# Search among crystals of space group C2/m for a chosen formation energy

This section describes a search among 12 crystals of space group C2/m for a formation energy of -1.14 eV/atom, within a tolerance of 0.10 eV/atom. Each candidate was calculated in turn with PBEsol as implemented in CP2K.

The table below gives the mean nearest-neighbour distance for each candidate, as obtained in earlier calculations.

| candidate | mean nearest-neighbour distance (Å) |
|---|---|
| Nb2O5 | 1.865 |
| LuGaO3 | 2.000 |
| AlWO4 | 1.902 |
| HfTi2TaO8 | 1.984 |
| MgTa2O6 | 1.880 |
| KHgSe | 2.937 |
| HfTiN2 | 2.126 |
| W2As3 | 2.534 |
| LaLuS3 | 2.688 |
| Cd2As2O7 | 1.813 |
| LiVS2 | 2.431 |
| Ti4ZnPt | 2.706 |

Earlier results for crystals of space group C2/m show that those with a larger mean nearest-neighbour distance mostly have a higher formation energy. We use this to guide the choice of candidates.

The first candidate is KHgSe, whose formation energy comes out as -0.67 eV/atom. Since the result is too high, we moved to a smaller mean nearest-neighbour distance and calculated Ti4ZnPt (2.706 Å), obtaining -0.45 eV/atom. Here the rule of thumb does not hold: Ti4ZnPt moves the result away from the target. Other factors besides the mean nearest-neighbour distance evidently matter, and the search continues. Since the result is too high, we moved to a smaller mean nearest-neighbour distance and calculated LiVS2 (2.431 Å), obtaining -1.21 eV/atom. This crystal is the one we were looking for, and the search ends here.